At what biaxial strain in the (001) plane does TaCuS3 (Pnma) reach a band gap of 0.211 eV, to within 0.010 eV? To find out, we run PBEsol calculations in GPAW at several settings. Only the following settings are available for runs: -1.2, 0, +1.2 and +2.4 %.

Running at 0 % first, we obtain 0.326 eV.

This is too high. To find out which way the value moves, we make a second run at +1.2 % and get 0.405 eV.

Drawing a straight line through the last two points puts the target near -1.7 %. We run at -1.2 %, the closest setting we can use, and get 0.210 eV.

That is close enough to 0.211 eV, and the search ends after three runs.

The table below lists every run described above, in the order they were carried out.

```
strain (%),band gap (eV)
0,0.326
1.2,0.405
-1.2,0.210
```